Here we want to know what pressure brings the band gap of Al2InAs2P (I-4m2) to 1.08 eV, within a tolerance of 0.01 eV. Each step is a calculation with PW91 using Quantum ESPRESSO 7.5. You cannot pick any value you like here. Runs are possible at 0, 0.5, 1 and 2 GPa, and at no other settings.

The first calculation, at 0 GPa, gives 1.04 eV. With the first run at the end of the range and its value too low, the settings on one side are all that is left. The run with 0.5 GPa gives 1.08 eV. That is within the tolerance of the target, so the search is finished.